Using PBEsol in SIESTA, I looked for the strain along [010] under uniaxial stress that brings the volume per atom of TiSi (Cmmm) to 14.19 Å³, to within 0.01 Å³. I should say that runs are possible at -1, 0, +1 and +2 % and at nothing in between.

At 0 %, the first calculation gave 14.22 Å³. The value so far is too high. Since stretching a crystal usually gives it more volume, the next setting belongs on the side that corrects this, so I tried -1 %, which gives 14.17 Å³. Neither -1 % nor 0 % gives a result within the tolerance, although they are neighbouring settings and 14.19 Å³ lies between their results. Of the two, -1 % comes closest, at 14.17 Å³. Drawing a straight line between the two results puts the target at about -0.6 %.